Adjusting shear strain between [1-100] and [0001] to reach a chosen maximum zone-centre phonon frequency without LO shift in HgSnCO (R3m)

Task: find the shear strain between [1-100] and [0001] at which the maximum zone-centre phonon frequency without LO shift of HgSnCO (R3m) reached 571.7 cm⁻¹, within 0.4 cm⁻¹. Calculations were run with PBE in the unnamed code. We could run the calculations at 0, +1.8, +3.6 and +5.4 %, and at no other settings.

The first run, at 0 %, gave 566.5 cm⁻¹.

The first run had used a setting at one end of the range, and its result was too low. Only settings on one side were left, so +3.6 % came next. It gave 571.6 cm⁻¹. This result was close enough to the target of 571.7 cm⁻¹, within the tolerance, and the search was finished.